The band gap of MgZn8CdSe10 (P3m1) is to reach 0.807 eV, within 0.020 eV, by a suitable choice of biaxial strain in the (10-10) plane. Calculations with PBEsol in GPAW find it. We may compute the crystal at -1.5, 0, +1.5 and +3 % and at no other setting.

A first run at 0 % yields 0.957 eV. Too high. A single run does not tell the direction, so we try +3 % as well and get 0.633 eV.

A straight line through the last two runs reaches the target at about +1.4 %. The nearest available setting is +1.5 %, which gives 0.794 eV. The result meets the target 0.807 eV within the tolerance, so no further run is needed.